# Screening crystals of space group P3m1 that contain phosphorus by minimum direct gap: a guide for beginners

This search asks which of 13 crystals of space group P3m1 that contain phosphorus reaches a minimum direct gap of 1.662 eV, with a tolerance of 0.080 eV. The calculations use G0W0@PBE in ABINIT and treat the candidates one by one. For these calculations we started from crystal structures that had been relaxed with PBE. The following table lists the candidates together with their mean atomic mass, which is already known.

| candidate | mean atomic mass (u) |
|---|---|
| Al2InP3 | 43.6 |
| Li3LaSbP | 52.1 |
| Al2GaP3 | 36.1 |
| GaBPN | 31.4 |
| GaInAsP | 72.6 |
| AlGaInP3 | 50.7 |
| AlInP2 | 50.9 |
| Al3As2P | 43.6 |
| Al3AsP2 | 36.3 |
| GaInP2 | 61.6 |
| AlIn2P3 | 58.3 |
| Ga3As2P | 65.0 |
| Al2SbP | 51.7 |

For crystals of space group P3m1 that contain phosphorus, earlier results suggest that a higher mean atomic mass usually goes together with a smaller minimum direct gap. This gives us a useful hint about which candidate to try next.

To get started, we calculate Al3AsP2 and obtain 3.023 eV. The result is too high. Following our rule, we turn to AlIn2P3, which has a higher mean atomic mass of 58.3 u, and obtain 1.690 eV. That is close enough to 1.662 eV, which makes this crystal the one we wanted. We needed two runs to find it.